In this protocol the volume per atom of 9 crystals of three elements is calculated one crystal after the other with MACE-MPA-0 in MACE until one of them reaches 12.148 Å³ within 0.500 Å³. The candidates are listed below together with their mean atomic mass, which is known beforehand.

```
candidate          mean atomic mass (u)
In2AsN (P-4m2)                    79.64
Ga3AlAs4 (R3m)                    66.98
GdPd3B (Pm-3m)                    97.46
MgZn3O4 (P-4m2)                   35.56
Ti3Be2Ga (P-3m1)                  38.56
Mn2NiSi (I-4m2)                   49.16
In5Sb2As3 (I-4m2)                104.24
Sc6InN7 (C2/m)                    34.47
Ru6MoSi6 (P6/mmm)                 66.99
```

The choice of candidate follows a trend seen in earlier results for crystals of three elements: where the mean atomic mass is higher, the volume per atom is mostly larger as well.

The calculation for In5Sb2As3, the first candidate, yields 32.196 Å³.

Because the last result is too high, we move to MgZn3O4, whose mean atomic mass of 35.56 u is lower. The calculation yields 12.367 Å³.

With this value inside the tolerance, the crystal sought has been found, and the search ends after two runs.